From 8 vanadium-doped crystals that contain sulfur, a crystal with a substitution energy of -0.773 eV, within 0.040 eV, is to be found. Candidates are calculated singly with PET-OMat-S in UPET. The distance to the site's neighbours of each candidate is known from earlier calculations and is listed below.

```
candidate	crystal structure	defect	mean distance to neighbours (Å)
Cu2ZnSnS4	I-4	V-doped, cell of 32 atoms	2.266
WS3	ReO3 type	V-doped, cell of 32 atoms	2.312
NbWS4	–	V-doped, sheet, cell of 36 atoms	2.380
WS2	–	V-doped, sheet, cell of 36 atoms	2.374
HfTiS4	Cmmm	V-doped, cell of 24 atoms	2.404
Sn2Se3S	–	V-doped, sheet, cell of 36 atoms	2.554
Hg3Te2S	P3m1	V-doped, cell of 24 atoms	2.648
Cu2SiS3	Cc	V-doped, cell of 36 atoms	2.273
```

Among vanadium-doped crystals that contain sulfur, a larger distance to the site's neighbours has mostly been found together with a higher substitution energy in earlier calculations, and the search is guided accordingly.

First, V-doped Cu2SiS3 is calculated. Its substitution energy is -0.504 eV. Since the value is too high, V-doped Cu2ZnSnS4 is calculated next for its smaller distance to the site's neighbours of 2.266 Å. The result is -0.763 eV. The crystal sought is thus identified after two runs.